Among 9 lead-doped crystals that contain nitrogen, a crystal with a substitution energy of 7.16 eV ± 0.20 eV is sought. Candidates are calculated one by one with PET-OMAD-S in UPET. The change in volume per atom of each candidate, known from earlier calculations, is listed below.

```
candidate   crystal structure                                                               defect  change in volume (%)
ZrTiInN                 P-6m2                                           Pb-doped, cell of 32 atoms                 0.416
Sc2Al2InN5                R3m                                           Pb-doped, cell of 40 atoms                 1.036
TaNbN2                   Pmma                                           Pb-doped, cell of 32 atoms                 2.843
ScInN2                 P4/mmm                                           Pb-doped, cell of 32 atoms                 1.910
TiNb3N4                  Imm2                                           Pb-doped, cell of 32 atoms                 3.441
ZrHfN2                   R-3m                                           Pb-doped, cell of 28 atoms                 3.177
GaInN2                  P-4m2  Pb-doped, −0.5% biaxial strain in the (001) plane, cell of 32 atoms                 0.621
Al2Ga4P5N                  C2                                           Pb-doped, cell of 36 atoms                 2.150
TaNbCN                   P3m1                                           Pb-doped, cell of 36 atoms                 2.652
```

In earlier results for lead-doped crystals that contain nitrogen, change in volume per atom and substitution energy mostly rise together, with a larger change in volume per atom corresponding to a higher substitution energy. Candidates are chosen accordingly.

The first candidate is Pb-doped GaInN2. Its substitution energy comes out as 1.84 eV.

The value is below the target. The next candidate, Pb-doped TaNbN2, has a larger change in volume per atom (2.843 %) and gives 6.04 eV.

The straight line through the two latest results reaches the target near a change in volume per atom of 3.436 %. The nearest candidate left is Pb-doped TiNb3N4, at 3.441 %, which gives 7.08 eV.

With a deviation from 7.16 eV inside the tolerance, this crystal is the one sought.